### Matching a wanted elastic constant C11 within crystals with the rock-salt structure

We search 9 crystals with the rock-salt structure for an elastic constant C11 of 602.02 GPa, within 20.00 GPa. Each candidate is calculated in turn with HSE06 in the unnamed plane-wave code. The mean nearest-neighbour distance of each candidate is known from earlier calculations. The values are listed below.

```
candidate  mean nearest-neighbour distance (Å)
MgSe                                     2.733
TaB                                      2.288
GaN                                      2.105
PbS                                      2.984
CdS                                      2.727
ZrC                                      2.345
MgTe                                     2.965
TaGe                                     2.609
TaC                                      2.224
```

In earlier results for crystals with the rock-salt structure, the mean nearest-neighbour distance and the elastic constant C11 mostly move in opposite directions. A larger mean nearest-neighbour distance thus points to a lower elastic constant C11. This guides the choice.

We start with ZrC. The calculated elastic constant C11 is 496.70 GPa. The result is too low. We turn to a smaller mean nearest-neighbour distance and choose TaC (2.224 Å). It yields 796.10 GPa. The last two results define a straight line. It meets the target at a mean nearest-neighbour distance of about 2.302 Å. TaB, at 2.288 Å, is nearest among those left. It yields 598.82 GPa. This is the crystal that was looked for. The search took three runs.